This search determined the biaxial strain in the (001) plane at which the volume per atom of Cu2S (I4_1/amd) equalled 15.35 Å³ within 0.01 Å³, using PET-MAD-S 1.6 in UPET. Only the settings 0, +0.75, +1.5 and +2.25 % were open to calculation.

Starting at 0 %, the calculation returned 15.06 Å³. It was known that stretching a crystal usually gives it more volume. As the value was too low, +1.5 % was chosen next, and it gave 15.26 Å³. A straight line through the last two runs reached the target at about +2.18 %. The nearest available setting, +2.25 %, gave 15.35 Å³. The target of 15.35 Å³ was thereby met within the tolerance, and the search ended after three runs.